## Finding the pressure that gives TiSnS4 (P-3m1) a chosen mean nearest-neighbour distance

The pressure is varied for TiSnS4 (P-3m1). The aim is a mean nearest-neighbour distance of 2.4792 Å, with a tolerance of 0.0009 Å. UPET computes each run with PET-MAD-S 1.6+D3(BJ). Only the following settings can be computed: 0, 1, 2 and 3 GPa.

First run: at 0 GPa, the value is 2.4968 Å. The value so far is too high. We know that pressure usually brings the atoms closer together. The next setting is therefore 2 GPa. It gives 2.4845 Å. The linear estimate from the last two runs is about 2.9 GPa. We run the nearest setting, 3 GPa. The result is 2.4788 Å. The result is close enough to 2.4792 Å. No further run is needed.